For 10 crystals of three elements, a minimum direct gap of 6.4 eV is sought, within 0.2 eV. One candidate at a time is calculated, using r2SCAN+rVV10 in the unnamed plane-wave code.

The volume per atom of each candidate is known from earlier calculations. The values are listed below.

| candidate | volume per atom (Å³) |
|---|---|
| ZnSnTe2 (P-6m2) | 37.36 |
| Li2SiO3 (Cmc2_1) | 9.64 |
| WMoO4 (P-6m2) | 11.27 |
| In4Se3S (P3m1) | 28.76 |
| Si2N2O (Cmc2_1) | 11.78 |
| LuTaO4 (Pc) | 11.98 |
| Tl2ICl (Amm2) | 34.54 |
| WMoSe4 (Pmma) | 20.67 |
| CdPbS2 (P3m1) | 29.37 |
| HfPt3Se8 (C2/m) | 23.07 |

Earlier results are available for crystals of three elements. They show that those with a larger volume per atom mostly have a smaller minimum direct gap, and the candidates are chosen accordingly. First, CdPbS2 is calculated. The result is 2.1 eV. Too low a value is found. Next comes Li2SiO3, whose volume per atom is smaller, at 9.64 Å³. The result is 6.4 eV. The target of 6.4 eV is met by this crystal. The search stops here.